### Lattice parameter a of SiO2 (P6_3/mmc) as a function of pressure, and where it meets the target

At what pressure does the lattice parameter a of SiO2 (P6_3/mmc) come to 5.216 Å, within 0.003 Å? The runs below, done with r2SCAN in VASP 6.6.1, answer this. I should say that runs are possible at 0, 2, 4 and 6 GPa and at nothing in between.

The first run was at 0 GPa, with a result of 5.236 Å. Up to now the value is too high. It is known that pressure usually shortens the lattice parameters. Following that, the search moves on to 2 GPa, where the result is 5.214 Å.

That meets the target within the tolerance, so there was no need to go further. In all, the search used two runs. Interpolating between the runs, exactly 5.216 Å would be reached at about 1.82 GPa.